# Screening crystals of three elements for a given minimum direct gap

Among 13 crystals of three elements, one with a minimum direct gap of 1.958 eV, within 0.300 eV, is sought. Calculations use mBJ in VASP, for one candidate at a time. These calculations start from structures relaxed beforehand with PBEsol. The known mean atomic mass of the candidates is as follows.

| candidate | mean atomic mass (u) |
|---|---|
| Ge3SnO8 (C2/m) | 38.72 |
| YAlN2 (Pmmn) | 35.98 |
| AlNO4 (P3_221) | 17.50 |
| Cd2SeS (R3m) | 83.96 |
| LiAgS2 (Pnnm) | 44.73 |
| ZrHf3S8 (P-42m) | 73.60 |
| LiBiO3 (C2/m) | 52.78 |
| Cd2TeSe (P3m1) | 107.85 |
| Si2CO6 (C2) | 18.24 |
| LiPO3 (R-3c) | 17.18 |
| ScGa3O6 (Cm) | 35.01 |
| BiAsO4 (I4_1/a) | 57.98 |
| HfSO (P2_13) | 75.52 |

Earlier results for crystals of three elements show that those with a higher mean atomic mass mostly have a smaller minimum direct gap. This guides the choice of candidate.

For Si2CO6, the first candidate, the minimum direct gap is 8.728 eV.

The result is too high. We turn to a higher mean atomic mass and choose Cd2SeS (83.96 u). It yields 2.119 eV.

This is the crystal that was sought.